Target: a volume per atom of 11.939 Å³ ± 0.030 Å³ for Co2Ni2Pt (R3m). Parameter varied: biaxial strain in the (11-20) plane. Method: EAM, LAMMPS. No setting other than 0, +1.2, +2.4 and +3.6 % can be used in the runs.

Starting at 0 %, the calculation yields 11.785 Å³. At this stage the result is too low, and stretching a crystal usually gives it more volume. Setting +1.2 % is therefore run next. It gives 11.942 Å³. The result agrees with the target of 11.939 Å³ to within the tolerance, so the search is complete after two runs.